Search over biaxial strain in the (001) plane for a chosen density of NaHO (Cmcm)

The question for this entry: at which biaxial strain in the (001) plane does the density of NaHO (Cmcm) reach 1.952 g/cm³, within 0.008 g/cm³? We answer it with r2SCAN calculations in GPAW. Only 0, +1.5, +3 and +4.5 % are available as settings for a run.

We start at 0 % and get 2.103 g/cm³.

The current result is too high. It helps to recall that stretching a crystal usually lowers its density. Following that, we moved to +1.5 %, with a result of 2.052 g/cm³.

Drawing a straight line through the last two points puts the target near +4.4 %. So we go to +4.5 %, which gives 1.952 g/cm³.

That meets the target of 1.952 g/cm³ within the tolerance, so no further runs are needed.

For reference, here are all the runs from this entry, in the order they were done.

```
strain (%)	density (g/cm³)
0	2.103
1.5	2.052
4.5	1.952
```